This section looks for a formation energy of -0.461 eV/atom, within 0.080 eV/atom, among 14 crystals of four elements. We compute the formation energy of each candidate separately, with PBE in VASP. The mean atomic mass of each candidate is already known. The table lists it.

```json
[
  {"candidate": "Hf2VWSi4", "structure": "Pmmm", "mean atomic mass (u)": 88.01},
  {"candidate": "Na2CuBr2Cl", "structure": "P3m1", "mean atomic mass (u)": 50.80},
  {"candidate": "Hf3Ti6CoOs4", "structure": "P6_3/mmc", "mean atomic mass (u)": 117.32},
  {"candidate": "Ho2TmAl8Fe3", "structure": "Immm", "mean atomic mass (u)": 63.01},
  {"candidate": "PrMg2In2Fe", "structure": "P-62m", "mean atomic mass (u)": 79.17},
  {"candidate": "Ni3Si3Pb2P6", "structure": "I-43m", "mean atomic mass (u)": 61.47},
  {"candidate": "ZnCd3Se2S2", "structure": "P3m1", "mean atomic mass (u)": 78.08},
  {"candidate": "GaIn2BBi4", "structure": "P3m1", "mean atomic mass (u)": 143.26},
  {"candidate": "KIn2MoF6", "structure": "Fm-3m", "mean atomic mass (u)": 47.87},
  {"candidate": "K4CrPtF12", "structure": "R-3m", "mean atomic mass (u)": 35.08},
  {"candidate": "Na2TaNbP4", "structure": "C2/m", "mean atomic mass (u)": 55.47},
  {"candidate": "ScCoNiSi3", "structure": "I4/mmm", "mean atomic mass (u)": 41.14},
  {"candidate": "CdHgSbCl", "structure": "P3m1", "mean atomic mass (u)": 117.55},
  {"candidate": "CaCuSO", "structure": "Cmcm", "mean atomic mass (u)": 37.92}
]
```

Among crystals of four elements, earlier results link a higher mean atomic mass to a higher formation energy in most cases. This guides the search.

For ScCoNiSi3, the first candidate, the formation energy is -0.644 eV/atom. The value falls short of the target. A higher mean atomic mass is called for. Na2CuBr2Cl has 50.80 u and gives -1.164 eV/atom. The result for Na2CuBr2Cl moved away from the target. This goes against the rule of thumb. So the mean atomic mass is not all that counts. The search goes on. Since the result is too low, PrMg2In2Fe comes next. Its mean atomic mass of 79.17 u is higher. The calculation gives -0.125 eV/atom. A straight line through the last two results puts the target at a mean atomic mass of about 70.00 u. Of the crystals left, Ho2TmAl8Fe3 comes nearest, with 63.01 u. It gives -0.378 eV/atom. The last two results define a straight line. It meets the target at a mean atomic mass of about 57.71 u. Na2TaNbP4, at 55.47 u, is nearest among those left. It yields -0.516 eV/atom. This is the crystal that was looked for. The search took five runs.